We determine the biaxial strain in the (0001) plane at which the minimum direct gap of AlInO3 (R3m) reaches 2.495 eV to within 0.009 eV, using rev-vdW-DF2 calculations performed with VASP. Runs could be performed exclusively at -1.5, -1, -0.5 and 0 %, and no intermediate settings were considered.

The first run, at 0 %, gives 2.375 eV.

A result that is too low at the outermost setting leaves only one direction open. The subsequent run therefore used -0.5 %, for which the value was 2.434 eV.

The straight line through the preceding two runs meets the target at roughly -1.02 %. At the nearest available setting, -1 %, the result is 2.491 eV.

The value thus meets the target of 2.495 eV within the stated tolerance, and the search ends here after three runs.